Calculations with PBE in VASP are used to find the biaxial strain in the (001) plane for which CuAu2Sn3 (Cmc2_1) attains a density of 10.071 g/cm³, to within 0.020 g/cm³. The settings considered here are restricted to -1, 0, +1 and +2 %.

The first run, at −1 %, yields 10.215 g/cm³. It is known that stretching a crystal usually lowers its density. With the current value too high, the calculation was therefore repeated at +1 %, which yielded 9.944 g/cm³.

A linear estimate from the last two runs places the target near +0.1 %. The closest setting available is 0 %, and it yields 10.081 g/cm³. This lies within the tolerance, and the search was concluded after three runs.